Finding a target band gap among crystals of space group P1

Target: band gap equal to 3.431 eV within 0.070 eV, among 8 crystals of space group P1. Method AM05, code VASP 6.6.1, one candidate per run. The structures had been relaxed with r2SCAN beforehand. The mean atomic mass of each candidate is already known:

<table>
<tr><th>candidate</th><th>mean atomic mass (u)</th></tr>
<tr><td>Sc7Ga5Ge6O30</td><td>32.9</td></tr>
<tr><td>Cd5Hg3Te6SeS</td><td>127.5</td></tr>
<tr><td>SiGe</td><td>50.4</td></tr>
<tr><td>NaAg3Ge2S6</td><td>57.0</td></tr>
<tr><td>Mg2Zn5CdO8</td><td>38.5</td></tr>
<tr><td>Na3AgGe2S6</td><td>42.9</td></tr>
<tr><td>KNaLi6Pb2O8</td><td>35.9</td></tr>
<tr><td>TiTaNbCN2</td><td>60.3</td></tr>
</table>

For crystals of space group P1, previous results show a trend: higher mean atomic mass, mostly smaller band gap. The choice of candidates follows it.

The first run, for KNaLi6Pb2O8, gives 1.628 eV. That is below target. Next is Sc7Ga5Ge6O30, with a lower mean atomic mass of 32.9 u. Result: 3.400 eV. That is close enough to 3.431 eV to be within the tolerance, so this crystal is the one sought.